This study searches among 12 crystals of space group Pm for one with a band gap of 2.85 eV, to within 0.10 eV, calculating candidates one by one with HSE06 in VASP. Before these calculations, all structures were relaxed with PBE.

The table below gives the known mean atomic mass of every candidate.

```
candidate,mean atomic mass (u)
Zn6AlGa3O12,37
NaLiMn2Te4,81
Ga8As7P,70
AlInSbAs,85
Sc4Ga3BN8,32
GeSn5N8,56
Ge3SnTe2SeS,88
WSi2GeO8,37
In3BN4,51
Cd5HgTeSe2S3,95
YScAl2N4,30
Sb2Te2Se,116
```

Previous work on crystals of space group Pm indicates that a higher mean atomic mass usually accompanies a smaller band gap. This relation helps decide which candidate to try next.

1. The search starts with YScAl2N4. Its calculated band gap is 3.43 eV.
2. To bring the value down toward the target, we move to a higher mean atomic mass with In3BN4, whose mean atomic mass is 51 u. Its result is 0.99 eV.
3. The value is below the target. The next candidate therefore has a lower mean atomic mass: Sc4Ga3BN8, at 32 u, gives 2.83 eV.

This crystal meets the requirement, and the search is complete after three runs.